We run VASP 6.6.1 with PBE on AlMoN2 (P-3m1) and change the pressure until the mean nearest-neighbour distance lands on 2.065 Å, within 0.001 Å. Here the calculations cover 0, 1.5, 3 and 6 GPa and no other settings.

The first run, at 0 GPa, gives 2.069 Å. Right now we are too high. Here the physics helps: pressure usually brings the atoms closer together. That points us to 1.5 GPa, which gives 2.065 Å. We are within the tolerance now, so we can stop. In total it takes two runs.